For ReWS4 (single layer), we search for the share of S replaced by Se that gives a formation energy of -0.42 eV/atom within 0.01 eV/atom. The calculations use PET-OMat-S in UPET. Calculations are possible at 0, 25, 50, 75 and 100 % and at no intermediate or further settings.

Our first run uses 25 % and returns -0.55 eV/atom. The result falls short of the target, but one run alone does not indicate the direction. A second run at 75 % gives -0.42 eV/atom. The value falls within the tolerance, and the search concludes here.